**Searching crystals that contain oxygen for a target volume per atom**

Using VASP with LAK, we calculate the volume per atom of 11 crystals that contain oxygen, one at a time, looking for a value of 12.2 Å³ within 0.2 Å³. Each candidate is listed below together with its mean atomic mass, which is known in advance.

```
candidate             structure  mean atomic mass (u)
La2ScGaO6                 Fm-3m                  48.8
MgAg2C2O6                   R-3                  32.7
PbTiO3         cubic perovskite                  60.6
TiO2                   P4_2/nmc                  26.6
La2ScTiO6                 Fm-3m                  46.7
TiO2                     rutile                  26.6
SrHf2PbO6                  Pmm2                  74.8
LuYH6O6                     P-6                  26.1
CaCuO2                   P4/mmm                  33.9
NaCoO2                     R-3m                  28.5
Hf2TiSnPb4O12              I4mm                  77.2
```

In earlier results for crystals that contain oxygen, crystals with a higher mean atomic mass have usually had a larger volume per atom. The search makes use of this trend.

The search begins with NaCoO2, for which the result is 9.5 Å³. This is too low, so the next candidate should have a higher mean atomic mass: PbTiO3, with 60.6 u. It gives 12.5 Å³. To bring the value down, we pick a crystal with a lower mean atomic mass: La2ScGaO6, at 48.8 u. This gives 12.8 Å³. This result for La2ScGaO6 goes against the rule of thumb, moving away from the target. The mean atomic mass is evidently not the only factor, so the search goes on. Since the value is too high, we try CaCuO2, whose mean atomic mass is lower at 33.9 u. The result is 12.1 Å³. CaCuO2 meets the target with 12.1 Å³, after four runs.